Search for the pressure that gives Ni3Sn2S2 (R-3m) a target change in volume per atom

At which pressure does the change in volume per atom of Ni3Sn2S2 (R-3m) come to -11.5 %, within 0.5 %? Calculations with PBEsol, run in VASP, are used to answer this. Only the settings 5, 10, 15 and 20 GPa can be used for runs.

The first run is made at 5 GPa. Result: -4.9 %. An extreme setting was used first and produced a result above the target. Only one side of the range is left to search. 15 GPa gave -11.5 %. This is close enough to the target. The search was completed in two runs.